Strain along [100] under uniaxial stress and the uniaxial stress of CrMoBiSb3 (Pm)

Calculations with MACE-MPA-0 in MACE were used to find at which strain along [100] under uniaxial stress the uniaxial stress of CrMoBiSb3 (Pm) came to 2.0 GPa, within 0.2 GPa. The settings open to the runs were limited to -2.4, -1.2, +1.2 and +2.4 %.

The search began at +1.2 %, which gave 0.9 GPa. The last value was too low. The next setting, +2.4 %, was taken from the side indicated by the fact that more stretching needs more tensile stress, and the run gave 1.9 GPa. This met the target within the tolerance. In all, two runs were made.